The goal is the strain along [100] under uniaxial stress at which ZrTiNbN3 (Imm2) has a mean nearest-neighbour distance of 2.1730 Å, to within 0.0007 Å. Each run uses PBE in SIESTA 5.4.2. Runs are possible only at -2.25, -1.5, -0.75 and 0 %.

We start at 0 % and get 2.1825 Å. The value so far is too high. Since stretching a crystal usually moves its atoms apart, the next setting is -0.75 %. It gives 2.1778 Å. A straight line through the last two runs reaches the target near -1.52 %. The nearest available setting is -1.5 %, which gives 2.1733 Å. That is within the tolerance, so no further run is needed. Total: three runs.